Search among crystals of space group P4/mmm that contain fluorine for a crystal with a given elastic constant C12

This search looked for a crystal among 10 crystals of space group P4/mmm that contain fluorine whose elastic constant C12 was 63 GPa to within 2 GPa. Each candidate was calculated separately with PBEsol in the unnamed code.

Earlier calculations had already given volume per atom for every candidate. These values are listed below.

| candidate | volume per atom (Å³) |
|---|---|
| SnSF2 | 21.1 |
| Ag2ClF | 17.4 |
| SrCaF4 | 14.6 |
| K2MnCoF6 | 13.7 |
| ZrSF2 | 21.0 |
| TiSF2 | 17.3 |
| HfSF2 | 20.5 |
| SrMgF4 | 12.9 |
| YInF6 | 19.1 |
| Cu2ClF | 13.4 |

For crystals of space group P4/mmm that contain fluorine, earlier results indicated that elastic constant C12 mostly fell as volume per atom rose, with a larger volume per atom giving a lower elastic constant C12. Candidates were chosen accordingly.

For the first candidate, SnSF2, the calculated elastic constant C12 was 7 GPa. Being too low, the value called for a crystal with a smaller volume per atom. SrCaF4, at 14.6 Å³, was chosen and gave 61 GPa. With a result within the tolerance around the target of 63 GPa, this crystal was taken as the match after two runs.